The effective electron mass of TiSi4C5 (R3m) should come to 0.83 mₑ, within 0.01 mₑ. I search over the biaxial strain in the (0001) plane, with PBE in CP2K. The structures were relaxed beforehand with PBEsol. Runs are possible at -2, -1, 0, +1 and +2 % only.

I begin with 0 % and get 0.93 mₑ.

Above the target. To find the direction, I add a run at +1 %. It gives 0.88 mₑ.

From a straight line through the last two runs: about +2.0 %. Next run at +2 %, the closest I can use. Result: 0.83 mₑ.

This is close enough to 0.83 mₑ. The search ends after three runs.